**A target minimum direct gap among crystals of space group P2_1/m**

The search covers 10 crystals of space group P2_1/m, looking for a minimum direct gap of 0.169 eV give or take 0.030 eV. Each candidate is calculated in turn, with rev-vdW-DF2 in Quantum ESPRESSO.

Values of volume per atom for the candidates come from earlier calculations and are given below.

| candidate | volume per atom (Å³) |
|---|---|
| GeBiSbTe4 | 31.80 |
| Mo2Te3Se | 24.48 |
| Ge4TeSe3 | 24.73 |
| HfS3 | 20.42 |
| BiSbTe3 | 33.88 |
| Sn2SeS3 | 24.02 |
| Sn2TeSe | 29.77 |
| Ge2SeS | 22.17 |
| Pb3SO6 | 16.66 |
| Pb3TeO6 | 18.39 |

For crystals of space group P2_1/m, earlier results link a larger volume per atom with a smaller minimum direct gap in most cases. That trend steers the choice of candidate.

1. For Pb3SO6, the first candidate, the minimum direct gap is 2.899 eV.
2. Above the target, so the search moves to a larger volume per atom. BiSbTe3, with 33.88 Å³, gives 0.158 eV.

This crystal is the one sought. The search is complete after two runs.